# The lattice parameter b of Ta2Nb3N5 (C2) as a function of share of N replaced by As

The aim is to determine at which share of N replaced by As the lattice parameter b of Ta2Nb3N5 (C2) reaches 5.11 Å, within 0.01 Å. This is addressed with calculations at the PBE level in VASP. Calculations are available only at 0, 6.67, 10 and 20 %.

A first calculation at 20 % yields 5.37 Å. A value that is too high at the very edge of the range leaves only one direction open. Accordingly, 6.67 % is tried next, with a result of 5.19 Å. On a linear estimate from the last two points, the target would be met at about 0.7 %. A run at 0 %, the nearest setting available, gives 5.12 Å. This is within the tolerance of the target, and the search ends here.